We searched for the pressure at which ScAlGa2N4 (P-42m) had a band gap of 2.90 eV, allowing a deviation of 0.02 eV. All runs used PBE in CP2K. The structures used here came from an earlier relaxation with PBEsol. We restricted ourselves to 0, 4, 8, 12 and 16 GPa, because no calculations could be carried out at any other setting.

As a starting point we chose 0 GPa. The result was 2.55 eV. We had started at one end of the range, and the result there was already too low. Because no setting lay further out on that side, the search could only continue in the other direction. The next run used 4 GPa and returned 2.68 eV. We drew a straight line through the last two results. It crossed the target at about 10.8 GPa, so we ran the nearest available setting, 12 GPa, and got 2.90 eV. That was close enough, and the search ended here.